# Crystals that contain oxygen with a chosen formation energy

This entry searches 12 crystals that contain oxygen for one with a formation energy of -2.6196 eV/atom, within 0.0500 eV/atom. Each candidate is calculated in turn with BLYP+D3(BJ) in SIESTA.

For each candidate, the mean nearest-neighbour distance is known from earlier calculations:

| candidate | mean nearest-neighbour distance (Å) |
|---|---|
| Sr6GeCO2 (Imm2) | 2.594 |
| CdSiO3 (R-3c) | 1.920 |
| Sr6SiGeO2 (Imm2) | 2.652 |
| ZnSiO3 (R3c) | 1.837 |
| SiO2 (I4_1/amd) | 1.778 |
| Mg2SiGeO6 (R3) | 1.867 |
| MgGeO3 (R-3) | 1.925 |
| SiO2 (C2) | 1.640 |
| Sr6GeSnO2 (Imm2) | 2.687 |
| CuSiO3 (R3c) | 1.827 |
| GaInCu2O4 (P-6m2) | 1.931 |
| SiO2 (P6_222) | 1.630 |

As a guide, earlier results show that crystals that contain oxygen with a larger mean nearest-neighbour distance mostly have a higher formation energy. A first calculation for MgGeO3 yields a formation energy of -2.2964 eV/atom. That is too high, so the next candidate has a smaller mean nearest-neighbour distance: SiO2 (C2), with 1.640 Å. It gives -2.6486 eV/atom. So this is the crystal in question, and the search stops after two runs.